**Selecting a crystal from crystals with the cubic perovskite structure by its lattice parameter a**

Among 9 crystals with the cubic perovskite structure, the workflow searches for one with a lattice parameter a of 4.340 Å within 0.050 Å. The lattice parameter a is obtained from PET-MAD-S 1.6 calculations in UPET 0.3.1, one candidate at a time. For all candidates, the mean atomic mass is available before the search begins. The values are as follows.

| candidate | mean atomic mass (u) |
|---|---|
| LiCdF3 | 35.3 |
| CsScCl3 | 56.8 |
| SrSnSe3 | 88.6 |
| LaTiO3 | 47.0 |
| SrTiO3 | 36.7 |
| BaTiO3 | 46.6 |
| SrZrO3 | 45.4 |
| LiHgCl3 | 62.8 |
| CaTiO3 | 27.2 |

For crystals with the cubic perovskite structure, earlier results indicate that the lattice parameter a is mostly larger where the mean atomic mass is higher. The search uses this to decide which candidate to try.

The first candidate is CsScCl3, with a calculated lattice parameter a of 5.131 Å. Since the value is too high, a candidate with a lower mean atomic mass is chosen next. This is LiCdF3, whose mean atomic mass is 35.3 u, and its result is 4.337 Å. That meets the target of 4.340 Å within the tolerance, and the search stops after two runs.